Adjusting biaxial strain in its plane to reach a target band gap in Pb2SeS (single layer)

Calculations at the HSE06@PBE level in GPAW 26.7.0 are used here to find at which biaxial strain in its plane the band gap of Pb2SeS (single layer) equals 1.783 eV, within 0.005 eV. Relaxation of the structures had been done with LDA before this step. The available settings are 0, +0.5, +1 and +2 %, and runs at settings in between are not possible.

Starting at +1 %, the calculation gives 1.809 eV. Next comes +2 %, because the value is too high and one run alone does not tell which way to go. This gives 1.858 eV. A straight line through the last two runs reaches the target at about +0.47 %. The nearest available setting is +0.5 %, which gives 1.785 eV. Here the result falls within the tolerance around the target 1.783 eV, and the search ends.